Finding the biaxial strain in the (10-10) plane that gives YGa2InO6 (R3) the right minimum direct gap

At what biaxial strain in the (10-10) plane does YGa2InO6 (R3) arrive at a minimum direct gap of 3.754 eV, give or take 0.020 eV? The search below answers this with TASK calculations in GPAW 26.7.0. These calculations started from structures already relaxed with PBE. Runs are available at 0, +1, +2 and +3 % and at no other settings.

To begin with, a run at 0 % gives 3.884 eV.

The search began at the edge of the range, where the result turned out too high. That narrowed the options to settings on one side only, and the following run, with +1 %, gives 3.762 eV. The result sits close enough to the target to count as a hit, and the search finishes after two runs.